For AlBN2 (P3m1), find the biaxial strain in the (0001) plane that gives a volume per atom of 8.248 Å³, within 0.020 Å³. Method SevenNet-l3i5, program SevenNet. Settings other than -2.4, -1.6, -0.8 and 0 % cannot be run.

The first setting, 0 %, gives 8.347 Å³. The value is too high. Since stretching a crystal usually gives it more volume, the next setting is -1.6 %, which gives 8.135 Å³.

A straight line through the last two runs reaches the target near -0.75 %. The nearest available setting is -0.8 %, which gives 8.241 Å³. The target of 8.248 Å³ is met within tolerance, so the search stops here.